# Screening crystals that contain tin for a target maximum zone-centre phonon frequency without LO shift

Which of 11 crystals that contain tin has a maximum zone-centre phonon frequency without LO shift of 387 cm⁻¹, to within 20 cm⁻¹? To answer this, the maximum zone-centre phonon frequency without LO shift is calculated candidate by candidate with PET-MAD-S 1.6, using UPET.

Values of the mean nearest-neighbour distance from earlier calculations are available for all candidates and are listed below.

| candidate | structure | mean nearest-neighbour distance (Å) |
|---|---|---|
| TlCuSn2P4 | I-4 | 2.3936 |
| Zr2GeSnO8 | I-4 | 1.9245 |
| Sn3TeS2 | P-3m1 | 2.9684 |
| Al5GeSn2 | P3m1 | 2.7273 |
| Ge3SnTe2Se2 | Pmmm | 2.9224 |
| Pt2SiSn | Pmc2_1 | 2.4419 |
| CuPdSnSb | P3m1 | 2.6776 |
| AuSn2 | fluorite | 2.9193 |
| Si5Ge8Sn3 | Pmm2 | 2.4632 |
| GeSn5Se6 | C2/m | 2.9186 |
| Si5Ge4SnC2 | Cm | 2.1283 |

For crystals that contain tin, earlier results indicate that a larger mean nearest-neighbour distance mostly comes with a lower maximum zone-centre phonon frequency without LO shift, so the next candidate is picked accordingly. We begin with Ge3SnTe2Se2, and the calculation gives 158 cm⁻¹. Since the result lies below the target, we turn to a crystal with a smaller mean nearest-neighbour distance, namely Si5Ge8Sn3 at 2.4632 Å. It gives 387 cm⁻¹. This lies within the tolerance around the target of 387 cm⁻¹, so this crystal is the one sought, found after two runs.